## Candidate search for a specified minimum direct gap among crystals that contain lanthanum

This search looked for a crystal among 14 crystals that contain lanthanum whose minimum direct gap was 2.664 eV to within 0.100 eV. Each candidate was calculated separately with r2SCAN in VASP 6.6.1. Before these calculations, the structures had been relaxed with LDA. Each candidate is listed below with its mean atomic mass, which was known before the search.

\begin{tabular}{lrr}
\hline
candidate & structure & mean atomic mass (u) \\
\hline
LaNbO4 & P-4m2 & 49.3 \\
KLaTi2O6 & P4/mmm & 37.0 \\
LaSc2BiO6 & P-3m1 & 53.4 \\
La2ScGaO6 & P4/mmm & 48.8 \\
NaLaZr2O6 & Cm & 44.0 \\
LaLuScAlO6 & R3 & 48.2 \\
La2I3Cl3 & Amm2 & 95.6 \\
LaScAlInO6 & R3 & 42.2 \\
NaLaTi2O6 & Pmm2 & 35.4 \\
LaYSc2O6 & P-3m1 & 41.4 \\
LaScAlBiO6 & R3 & 51.6 \\
La2S3 & Pnma & 74.8 \\
La2ScAlO6 & R-3 & 44.6 \\
LaNbPb2O6 & Pmm2 & 74.2 \\
\hline
\end{tabular}

For crystals that contain lanthanum, earlier results indicated that minimum direct gap mostly fell as mean atomic mass rose, with a higher mean atomic mass giving a smaller minimum direct gap. Candidates were chosen accordingly.

Starting with LaLuScAlO6, the result was 5.275 eV. Being too high, the value called for a crystal with a higher mean atomic mass. La2I3Cl3, at 95.6 u, was chosen and gave 2.217 eV. The result was below the target, so the next candidate had a lower mean atomic mass. This was La2S3 (74.8 u), which gave 1.180 eV. With La2S3, the value went the wrong way despite the rule of thumb, so mean atomic mass was not the only factor. The search was continued. To bring the value up toward the target, LaSc2BiO6 was taken next for its lower mean atomic mass of 53.4 u. The result was 2.631 eV. This crystal met the tolerance, and the search ended with it. In total, four runs were made.